How the volume per atom of MnCo4Ni3 (P-4m2) depends on biaxial strain in the (100) plane

For MnCo4Ni3 (P-4m2), I searched for the biaxial strain in the (100) plane that gives a volume per atom of 10.990 Å³, within 0.030 Å³. The runs used MEAM in LAMMPS. At the moment the only settings I can compute are -3, -1.5, 0, +1.5 and +3 %.

Starting at +3 %, I got 11.436 Å³. Right now the value is too high. Since stretching a crystal usually gives it more volume, I moved to +1.5 %. The value there is 11.300 Å³. From the last two runs, a linear estimate gives about −1.9 %. The closest available choice is −1.5 %. The result there is 11.007 Å³. That is close enough to the target of 10.990 Å³, and I stopped there.

This table gives each run in the order I made it.

| strain (%) | volume per atom (Å³) |
|---|---|
| 3 | 11.436 |
| 1.5 | 11.300 |
| −1.5 | 11.007 |